### WSeS (P-6m2): setting the mean nearest-neighbour distance by biaxial strain in the (0001) plane

Search log for WSeS (P-6m2): which biaxial strain in the (0001) plane gives a mean nearest-neighbour distance of 2.480 Å, with a tolerance of 0.001 Å? Each point is a PBE+D3(BJ) calculation in VASP. We can run at -1, 0, +1 and +2 %, with nothing in between.

The search starts at 0 %, which gives 2.473 Å. With the value too low and the fact that stretching a crystal usually moves its atoms apart, +1 % is the next setting to run. It yields 2.479 Å. Close enough to 2.480 Å. Done after two runs.